Consider 11 crystals that contain germanium. Using LDA (VWN) in FLEUR, we calculate the effective hole mass candidate by candidate until one reaches 1.732 mₑ within 0.060 mₑ. The crystal structures used here had been relaxed beforehand with another method, PBEsol. The band gap of every candidate is already known from earlier calculations, and the values are collected in the following table.

| candidate | structure | band gap (eV) |
|---|---|---|
| HfPtGe | half-Heusler | 1.17 |
| GeTeO4 | Cmmm | 0.45 |
| CsGeBr3 | cubic perovskite | 0.36 |
| HfGeO4 | Cmmm | 1.53 |
| ZrPtGe | half-Heusler | 1.25 |
| GeSn3O8 | C2/m | 0.84 |
| Si2GeSnO8 | Cmm2 | 2.39 |
| HfNiGe | half-Heusler | 0.61 |
| Zr3Ge3N8 | R-3m | 1.08 |
| Zr3GeO8 | C2/m | 2.17 |
| MgGeO2 | R-3m | 0.97 |

Among crystals that contain germanium, earlier results show that a larger band gap mostly goes with a larger effective hole mass. This trend helps us decide which candidate to try next. We start with MgGeO2, for which the calculation gives 0.511 mₑ. That falls short, so we pick a candidate with a larger band gap, namely Zr3GeO8 (2.17 eV), which yields 2.098 mₑ. We are above the target and therefore move to a smaller band gap. For HfGeO4, at 1.53 eV, we find 1.725 mₑ. The result meets the condition, so this is the crystal sought, found after three runs.